### Setting the density of GaInSe2 (I222) by biaxial strain in the (001) plane

I ran r2SCAN in VASP 6.6.1 to find the biaxial strain in the (001) plane at which GaInSe2 (I222) reaches a density of 5.359 g/cm³. The tolerance was 0.010 g/cm³. At the moment the only settings I can compute are 0, +1.2, +2.4 and +3.6 %.

I started at +3.6 %. That gives 5.207 g/cm³. The current value is too low. The relevant fact here is that stretching a crystal usually lowers its density. Following it, the next setting is +1.2 %. That run gives 5.365 g/cm³. That result meets the target within the tolerance. No further runs are needed. For exactly 5.359 g/cm³, interpolation between the runs gives about +1.29 %.